This problem asks for the biaxial strain in the (001) plane that brings the strain normal to the plane of GaSb (zinc blende) to -1.338 %, within 0.200 %. Each run is an r2SCAN calculation in the unnamed code. Only the settings -2, -1, +1 and +2 % are available for the runs.

The first run, at +1 %, gives -0.856 %. It is known that a crystal that is stretched in a plane usually gets thinner across it. As the value so far is too high, the next setting lies on the side this indicates, and the run at +2 % gives -1.723 %. The search ends without a setting that reaches -1.338 % within the tolerance. Between the neighbouring settings +1 % and +2 % the target is crossed, but neither result is close enough. Of the two, +2 % comes closest with -1.723 %. Interpolating linearly gives about +1.6 %.